Among 10 crystals that contain nitrogen, a crystal with a bulk modulus of 214.9 GPa (tolerance 6.0 GPa) is sought. Candidates are calculated one after the other with GFN1-xTB using tblite 0.8.0. In the following table, the volume per atom known from earlier calculations is shown for each candidate.

\begin{tabular}{lrr}
\hline
candidate & structure & volume per atom (Å³) \\
\hline
Al3Ga2As4N & I-4m2 & 19.912 \\
HfSi4PbN8 & P1 & 12.082 \\
ZrSi5N8 & F-43m & 9.638 \\
Si2PbN4 & P2\_1/m & 13.731 \\
Si5GeN8 & R-3m & 9.202 \\
B3P2N & P3m1 & 10.002 \\
B5As3N2 & Imm2 & 10.040 \\
GaIn3AsN3 & Amm2 & 18.108 \\
YGa4InN6 & Cm & 12.636 \\
HfSi5N8 & R-3m & 9.414 \\
\hline
\end{tabular}

The choice is guided by earlier results for crystals that contain nitrogen, in which the bulk modulus is mostly lower where the volume per atom is larger. Starting with Si5GeN8, the result is 232.1 GPa. The value exceeds the target. Next, B5As3N2 is chosen for its larger volume per atom (10.040 Å³), and 206.5 GPa is obtained. A straight line through the last two results puts the target at a volume per atom of about 9.765 Å³. Of the remaining candidates, ZrSi5N8 comes nearest (9.638 Å³) and gives 214.6 GPa. The search is ended here, since this crystal is the one sought. It was found after three runs.